On the pressure required for a given lattice parameter a of W2MoS9 (Cmmm)

The question considered here is which pressure gives W2MoS9 (Cmmm) a lattice parameter a of 8.7889 Å, to within 0.0100 Å. It is answered with MACE-MPA-0 calculations carried out in MACE. The set of settings at which calculations were possible is limited to 0, 1, 2, 3 and 4 GPa.

The first calculation, at 0 GPa, gives 8.9812 Å. At this stage the result is too high. It is known that pressure usually shortens the lattice parameters, and the search therefore moves to 1 GPa. This setting gives 8.9197 Å. A straight line through the preceding two runs meets the target at approximately 3.1 GPa. Since 3 GPa is the nearest setting available, the calculation is made there, giving 8.7937 Å. The calculation at 3 GPa, giving 8.7937 Å, meets the target, and no further runs are required.